Which of these 12 crystals that contain nitrogen has a cohesive energy of 5.4 eV/atom, within 0.1 eV/atom? I calculated the cohesive energy with AFQMC in the unnamed code, one candidate at a time. Before these calculations, the structures had been relaxed with HSE06.

The candidates, with their known mean atomic mass:

\begin{tabular}{lrr}
\hline
candidate & structure & mean atomic mass (u) \\
\hline
MgGeN2 & R-3m & 31.24 \\
BePbN2 & I-42d & 61.06 \\
BeCN2 & I-42d & 12.26 \\
HgCN2 & R-3m & 60.15 \\
MgCN2 & R-3m & 16.08 \\
PNO & I2\_12\_12\_1 & 20.33 \\
MgZnC2N4 & P2/m & 21.22 \\
CdCN2 & R-3m & 38.11 \\
BeGeN2 & I-42d & 27.41 \\
SbNO & I2\_12\_12\_1 & 50.59 \\
AsNO & I2\_12\_12\_1 & 34.98 \\
ZnCN2 & R-3m & 26.35 \\
\hline
\end{tabular}

For crystals that contain nitrogen, earlier results point to a pattern: a higher mean atomic mass usually comes with a lower cohesive energy. That is what I went by here.

For MgZnC2N4, the first one I calculated, the cohesive energy is 5.1 eV/atom.

That is too low, so next is a crystal with a lower mean atomic mass: MgCN2, with 16.08 u. It gives 5.4 eV/atom.

That is close enough to 5.4 eV/atom, so the search ends with this crystal.